We look for a band gap of 4.27 eV, within 0.20 eV, among 9 crystals that contain aluminium. Each candidate is calculated separately. The method is mBJ, the program VASP. The atomic positions and cells had been relaxed with PBEsol before these runs.

The mean atomic mass is already known for every candidate. The table lists it.

| candidate | mean atomic mass (u) |
|---|---|
| AlGaIn2O6 (Cm) | 42 |
| Al3As2PO12 (C2) | 25 |
| Al3GaAs3P (Pm) | 51 |
| ScAl4Ga2InO12 (Pm) | 30 |
| LuScAl2O6 (Imm2) | 37 |
| Al2SiO5 (Cmcm) | 20 |
| SrHfAl2O6 (R32) | 42 |
| Al2SbAs (P-4m2) | 63 |
| ScAlO3 (C2/m) | 24 |

We choose the next candidate with a rule from earlier results. For crystals that contain aluminium, the band gap is mostly smaller when the mean atomic mass is higher.

1. We begin with ScAl4Ga2InO12 and obtain 4.85 eV.
2. The result is too high. A crystal with a higher mean atomic mass should help. We choose LuScAl2O6, at 37 u, and get 5.08 eV.
3. The rule of thumb did not work for LuScAl2O6. Its result lies further from the target. The mean atomic mass is only part of the story. We go on. Because the last value is too high, the next candidate should have a higher mean atomic mass. AlGaIn2O6, at 42 u, is chosen and yields 4.18 eV.

This crystal meets the target of 4.27 eV. The search ends after three runs.